**Screening of crystals of two elements by minimum optical phonon frequency**

Candidates: 12 crystals of two elements. Wanted: a minimum optical phonon frequency of 234 cm⁻¹, tolerance 9 cm⁻¹. The minimum optical phonon frequency is computed candidate by candidate with PBEsol in GPAW.

Known volumes per atom from earlier calculations, listed by candidate:

```
candidate             volume per atom (Å³)
Cd2Pb (antifluorite)                 27.92
MgRu (P4/mmm)                        15.07
TaPd (P4/mmm)                        15.79
Li2Se (antifluorite)                 17.80
OsGe (P2_13)                         14.51
IrSi (P2_13)                         13.22
HgSe (wurtzite)                      29.09
V3Fe (Fm-3m)                         12.04
Si2Sn (I-4m2)                        24.42
OsPb (P2_13)                         18.59
Si5C3 (P-43m)                        12.53
LiAg (I4_1/amd)                      15.67
```

Among crystals of two elements, a larger volume per atom mostly goes with a lower minimum optical phonon frequency. This is known from earlier results. The search uses it to pick candidates.

Starting candidate: Si2Sn, with 61 cm⁻¹. The result is below the target. IrSi has a smaller volume per atom (13.22 Å³) and is tried next. It gives 118 cm⁻¹. Too low. So the next pick has a smaller volume per atom. V3Fe, with 12.04 Å³, gives 269 cm⁻¹. Linear estimate from the last two results: volume per atom of about 12.31 Å³. Nearest remaining candidate: Si5C3, 12.53 Å³. Result: 239 cm⁻¹. This crystal fits. The search is complete after four runs.